## Which pressure gives NbMnP2 (P-3m1) the wanted volume per atom

At what pressure does the volume per atom of NbMnP2 (P-3m1) come to 14.476 Å³ within 0.020 Å³? I determined this with PBE calculations in GPAW 26.7.0. The available runs cover 0, 1.5, 3 and 4.5 GPa and nothing in between.

Starting at 4.5 GPa, I obtain 14.066 Å³.

At this point the value was too low, and it is known that pressure lowers the volume per atom. Following that, I tried 1.5 GPa, which gave 14.331 Å³.

A linear estimate gives about -0.1 GPa. The nearest available setting is 0 GPa, and there the value is 14.477 Å³.

This result meets the target within the tolerance, and three runs were enough.